Finding the biaxial strain in its plane that gives HfS2 (single layer) a desired maximum zone-centre phonon frequency without LO shift

At which biaxial strain in its plane does the maximum zone-centre phonon frequency without LO shift of HfS2 (single layer) come to 311.3 cm⁻¹, within 0.6 cm⁻¹? We settle this by calculations with PBE in CP2K. Calculations are available only at the following settings: 0, +0.75, +1.5 and +2.25 %.

At +0.75 %, the first run gives 315.4 cm⁻¹. Since the result is too high and one point says nothing about the trend, we add a run at +2.25 %. It gives 306.9 cm⁻¹.

Following a straight line through the previous two results leads to about +1.47 %, so the next run is at +1.5 %. It gives 311.2 cm⁻¹. With that, the target is met within the tolerance, and the search ends.

The table below lists every run described above, in the order in which it was carried out.

\begin{tabular}{lr}
\hline
strain (\%) & max. phonon at Γ, no LO shift (cm⁻¹) \\
\hline
0.75 & 315.4 \\
2.25 & 306.9 \\
1.5 & 311.2 \\
\hline
\end{tabular}